**Crystals that contain molybdenum: locating a target density of states near the Fermi level**

Which of 15 crystals that contain molybdenum has a density of states near the Fermi level of 0.49 states/eV per atom, within 0.04 states/eV per atom? Candidates are calculated one after another with AM05 in Quantum ESPRESSO 7.5. Relaxed structures served as input, obtained beforehand with r2SCAN. The table lists the candidates with their known mean atomic masses.

```
candidate,structure,mean atomic mass (u)
TaCo6Mo,P-6m2,78.8
TaMoN2,Imm2,76.2
ZrMo3CN3,P3m1,54.1
ZrMo2,cubic Laves,94.4
WMoSi3Ge,Cm,72.8
TaRh6Mo,P-6m2,111.8
Ti3Mo2C2N3,R3m,40.2
TiMo7,Cmmm,89.9
TaMo3,Cu3Au type,117.2
VMoN2,P-3m1,43.7
TaNbMo2P4,Amm2,73.7
NbMo3CN3,P3m1,54.3
MoSiC2,P-4m2,37.0
MoSiC2,P6_3mc,37.0
MoSi2,I4/mmm,50.7
```

Earlier results for crystals that contain molybdenum show that those with a higher mean atomic mass mostly have a higher density of states near the Fermi level. This guides the choice among the candidates.

1. A first calculation, for TaRh6Mo, yields 0.71 states/eV per atom.
2. Since the result exceeds the target, TiMo7 follows, its mean atomic mass being lower at 89.9 u. The result is 0.71 states/eV per atom.
3. With the result too high, TaNbMo2P4 is chosen for its lower mean atomic mass of 73.7 u. It returns 0.46 states/eV per atom.

This is the crystal the search was looking for, found after three runs.